# Matching a required band gap within a set of crystals that contain aluminium

Which of 14 crystals that contain aluminium reaches a band gap of 0.832 eV, within 0.100 eV, is settled by calculation. With PBEsol in VASP 6.6.1, the candidates are treated one at a time.

For each candidate, the mean nearest-neighbour distance is already known from previous calculations, and the table below gathers them.

\begin{tabular}{lr}
\hline
candidate & mean nearest-neighbour distance (Å) \\
\hline
Li3Al2 (R-3m) & 2.715 \\
AlSb (P6\_3/mmc) & 2.696 \\
AlGaIn2Sn8P4 (P-6m2) & 2.803 \\
Al3Sb3As4P2 (Cm) & 2.485 \\
TaAl2BiO8 (P2) & 1.910 \\
TaAlO4 (I4\_1/amd) & 1.781 \\
Al2In2SbP3 (Cmm2) & 2.470 \\
Al3PtRhRu (P4mm) & 2.562 \\
YAlSe3 (R32) & 2.625 \\
YAl7N8 (P3m1) & 1.916 \\
Al2GaBi3 (P3m1) & 2.744 \\
Be2AlRh3 (P-3m1) & 2.420 \\
Ba2Al2HgO6 (R-3m) & 1.947 \\
TiAl (P4/nmm) & 2.806 \\
\hline
\end{tabular}

In earlier results for crystals that contain aluminium, the crystals whose mean nearest-neighbour distance is larger mostly have a band gap that is smaller. This trend guides the choice.

Starting with TaAlO4, we find a band gap of 3.769 eV. This is too high, so the next candidate should have a larger mean nearest-neighbour distance: Al2GaBi3, with a mean nearest-neighbour distance of 2.744 Å. It gives 0.000 eV. The two latest results, taken on a straight line, point to a mean nearest-neighbour distance of roughly 2.531 Å. We choose Al3PtRhRu, whose mean nearest-neighbour distance of 2.562 Å is the nearest remaining, and obtain 0.000 eV. This is too low, so the next candidate should have a smaller mean nearest-neighbour distance: Be2AlRh3, with a mean nearest-neighbour distance of 2.420 Å. It gives 0.000 eV. Since the value is too low, the next candidate is Ba2Al2HgO6, with a smaller mean nearest-neighbour distance of 1.947 Å. Its result is 0.937 eV. Taken as a whole, the search leads to a plain conclusion. According to both the results and the rule that steered the search, a crystal meeting the target of 0.832 eV would need a mean nearest-neighbour distance between 1.947 Å and 2.420 Å. None of the remaining candidates has a mean nearest-neighbour distance in that range, so no further run followed the five runs already made. Of the crystals computed, Ba2Al2HgO6 came closest, with 0.937 eV.